At which share of Ge replaced by Sn does the lattice parameter a of GeC (R-3m) come to 3.42 Å, to within 0.02 Å? Calculations with PET-OMat-S in UPET are used to answer this. Calculations are available only at the following settings: 0, 25, 50, 75 and 100 %.

The first run, at 75 %, gives 3.49 Å.

This is above the target. Since a single run does not show which direction to take, a second run is made at 25 %. It gives 3.33 Å.

A straight line through the last two runs reaches the target at about 53 %. The nearest available setting is 50 %, which gives 3.41 Å.

The result is within the tolerance, so no further run is needed. In total, three runs were made.